Among 15 crystals of three elements, we look for one with an effective electron mass of 0.125 mₑ within 0.020 mₑ, calculating candidates one at a time with WC in Elk. Structural relaxation was carried out beforehand with PBEsol. Previously calculated band gaps of the candidates are given in the table below.

```
candidate	band gap (eV)
BaTiO3 (P4mm)	1.838
BaLiSb (P-6m2)	0.587
ScInN2 (P4/mmm)	0.547
ScInN2 (P-4m2)	1.243
HfNiGe (half-Heusler)	0.605
KZnSb (P-6m2)	0.448
Tl3AsS3 (R3m)	0.710
LaLuO3 (P3m1)	4.027
CaMg2As2 (P-3m1)	1.159
InTlI2 (P4/mmm)	0.851
KZnF3 (cubic perovskite)	3.732
YGaN2 (R-3m)	1.466
InBN2 (P-4m2)	0.769
KBaF3 (cubic perovskite)	4.496
AlB3N4 (P-43m)	3.492
```

For crystals of three elements, earlier results indicate that the effective electron mass is mostly larger where the band gap is larger. This guides the choice.

First, ScInN2 (P-4m2) is calculated, giving 0.268 mₑ. Being too high, the result calls for a smaller band gap. KZnSb, with 0.448 eV, gives 0.051 mₑ. A linear estimate from the last two results places the target at a band gap of about 0.719 eV. The closest remaining candidate is Tl3AsS3, at 0.710 eV, which gives 0.313 mₑ. The straight line through the last two results reaches the target near a band gap of 0.522 eV. The nearest candidate left is ScInN2 (P4/mmm) (0.547 eV), with 0.111 mₑ. This crystal matches the target of 0.125 mₑ within tolerance and is the one sought, found after four runs.